# Finding the pressure that gives LiNbS2 (P6_3/mmc) its target lattice parameter a

This part of the work searches over pressure for LiNbS2 (P6_3/mmc) until its lattice parameter a matches 3.300 Å to within 0.003 Å, using PBEsol calculations in GPAW 26.7.0. The available settings are 0, 2, 4 and 8 GPa, and nothing in between can be run.

The first run, at 0 GPa, gives 3.330 Å. Our current value is too high, and pressure usually shortens the lattice parameters. That tells us which side to search, so the next setting was 4 GPa, giving 3.294 Å.

Between 0 GPa and 4 GPa the value crosses the target, so 2 GPa was next. It gives 3.311 Å. Between the neighbouring settings 2 GPa and 4 GPa lies the target of 3.300 Å, and neither result lands within the tolerance. The nearest is 4 GPa at 3.294 Å. For reference, a straight line through both results hits 3.300 Å at about 3.3 GPa.